Using PBEsol in Quantum ESPRESSO, we searched for the biaxial strain in the (110) plane giving a band gap of 3.01 eV for Ba2ZrSnO6 (P4/mmm), to within 0.04 eV. Only the settings 0, +1.2, +2.4 and +3.6 % were accessible to the calculations.

A first run at 0 % gave 3.30 eV. With the first run at one end of the range and its value too high, the remaining settings all lay on one side. We ran +2.4 % next and obtained 2.94 eV. The target lay between the results at 0 % and +2.4 %, so the next run was at +1.2 %, between them. It gave 3.12 eV. No setting met the tolerance. The target of 3.01 eV lay between the results for +1.2 % and +2.4 %, which are neighbouring settings, but neither was close enough. The closest was +2.4 %, at 2.94 eV, and a straight line between the two results reached the target at about +1.9 %.

For reference, the table gives every run in the order it was made.

```
strain (%)  band gap (eV)
0                    3.30
2.4                  2.94
1.2                  3.12
```